Tuning the density of Li2Se (antifluorite) by adjusting the share of Se replaced by S

At what share of Se replaced by S does the density of Li2Se (antifluorite) reach 1.67 g/cm³, to within 0.06 g/cm³? Calculations with PBEsol in Quantum ESPRESSO answer the question. Any answer has to come from a short list, since runs are available at 0, 25, 50, 75 and 100 % and nowhere in between.

A first calculation at 25 % comes out at 2.66 g/cm³. The result lies above the target. To learn which way to move, we need a second point, so the next run is at 0 %. It comes out at 2.93 g/cm³. Since the result moved the wrong way, 50 %, on the opposite side, comes next, with 2.36 g/cm³. The change was in the right direction, though too small. Pushing on to 75 % gives 2.04 g/cm³. That moved in the right direction but fell short, so we go further, to 100 %, and get 1.69 g/cm³. The result is within the tolerance, so the search finishes after five runs.